The search covers 12 crystals that contain gallium and seeks a volume per atom of 11.441 Å³, within 0.600 Å³. Each step is one PBEsol calculation in the unnamed code.

For all candidates, the mean atomic mass is already available:

<table>
<tr><th>candidate</th><th>mean atomic mass (u)</th></tr>
<tr><td>ZnGaSbS (R3m)</td><td>72.23</td></tr>
<tr><td>GaB3As4 (P3m1)</td><td>50.23</td></tr>
<tr><td>Al2GaInP4 (P3m1)</td><td>45.30</td></tr>
<tr><td>GaInAg2TeSe3 (P1)</td><td>95.60</td></tr>
<tr><td>Ga4SiSnO10 (Amm2)</td><td>36.60</td></tr>
<tr><td>AgGaS2 (R3m)</td><td>60.43</td></tr>
<tr><td>GaP (rock salt)</td><td>50.35</td></tr>
<tr><td>GaAlP2 (Cm)</td><td>39.66</td></tr>
<tr><td>GaFe6Ge2 (P-62m)</td><td>61.12</td></tr>
<tr><td>CaMgGaAgSe4 (I-4)</td><td>69.73</td></tr>
<tr><td>LiGaO2 (Pna2_1)</td><td>27.17</td></tr>
<tr><td>AlGa2In3As6 (P31m)</td><td>80.03</td></tr>
</table>

Since earlier results for crystals that contain gallium mostly pair a higher mean atomic mass with a larger volume per atom, the search is guided by the mean atomic mass.

First candidate: GaInAg2TeSe3, with 27.089 Å³. To lower the result, the next crystal has a lower mean atomic mass: GaAlP2, 39.66 u, giving 20.593 Å³. Since the value is too high, the next candidate has a lower mean atomic mass: LiGaO2, with 27.17 u. Result: 10.769 Å³. To raise the result, the next crystal has a higher mean atomic mass: Ga4SiSnO10, 36.60 u, giving 10.990 Å³. This matches the target of 11.441 Å³, so this crystal is the one sought. The search ends after four runs.